At which pressure does the density of SnPb3S4 (Cmmm) reach 7.68 g/cm³, within 0.04 g/cm³? We answer this with calculations using CHGNet 0.3.0 in the chgnet package. Runs are available at 0, 2, 4 and 6 GPa and at no other settings.

To begin, we try 0 GPa. The result is 6.77 g/cm³. The value so far is too low. We know that pressure raises the density, so the next setting to try is 4 GPa. It gives 7.38 g/cm³. A linear estimate from the last two runs points to about 6.0 GPa. The nearest setting available is 6 GPa, and there the result is 7.66 g/cm³. This lies within the tolerance, so we are done.

To close this part, the following table gathers all the runs in the order they were carried out.

| pressure (GPa) | density (g/cm³) |
|---|---|
| 0 | 6.77 |
| 4 | 7.38 |
| 6 | 7.66 |